The target is a volume per atom of 15.84 Å³ for WMo (C2/m), within 0.01 Å³. We calculate with EAM in LAMMPS to locate the strain along [010] under uniaxial stress that gives it. Runs are available at 0, +0.5, +1 and +1.5 % and at no other setting.

At 0 %, the first calculation yields 15.81 Å³.

It is known that stretching a crystal usually gives it more volume. As the present result is too low, the search continues with +0.5 % and finds 15.85 Å³.

This falls inside the tolerance, and no further run is needed.

Between the runs, the value would reach exactly 15.84 Å³ at about +0.375 %.